Finding the pressure that gives SiS2 (Ibam) the wanted refractive index

The question here is which pressure gives SiS2 (Ibam) a refractive index of 2.5, within 0.1, and we settled it with PBE+D3(BJ) calculations in VASP. The available runs are restricted to 0, 2, 4 and 8 GPa, and intermediate settings were not computed.

The search began at 0 GPa, where the value is 2.1. With the first run at an extreme setting giving too low a value, there was only one way to go, and 2 GPa was run next, giving 2.2.

From a straight line through the two latest points, the target should lie at about 8.0 GPa. The closest setting, 8 GPa, gives 2.5. This lies within the tolerance around the target of 2.5, so the search ends after three runs.